Target: a volume per atom of 28.63 Å³ for YSb (rock salt), within 0.20 Å³. Setting to vary: share of Y replaced by Sc. Each value is calculated with MACE-MPA-0 in MACE. The available settings are 0, 33.3, 66.7 and 100 %. No other values can be run.

The search begins at 100 %, where the value is 25.56 Å³.
As the first run was made at an end of the range and fell short, there is just one direction left to explore. Trying 33.3 % gives 28.55 Å³.
This is within the tolerance. The search ends after two runs.